Which biaxial strain in the (0001) plane gives Si (R-3) a mean nearest-neighbour distance of 2.3616 Å, within 0.0009 Å? This is determined with PBEsol in VASP 6.6.1. Runs are possible only at the following settings: -1, -0.5, 0, +0.5 and +1 %.

A first run at +1 % yields 2.3675 Å. So far the result is too high, and because stretching a crystal usually moves its atoms apart, the search moves to 0 %: 2.3598 Å.

The results at 0 % and +1 % bracket the target. At +0.5 %, between them, the result is 2.3641 Å. The search ends without a match. The results for 0 % and +0.5 %, which are neighbours, bracket 2.3616 Å, yet both fall outside the tolerance. The closest is 0 % at 2.3598 Å, and linear interpolation puts the target near +0.21 %.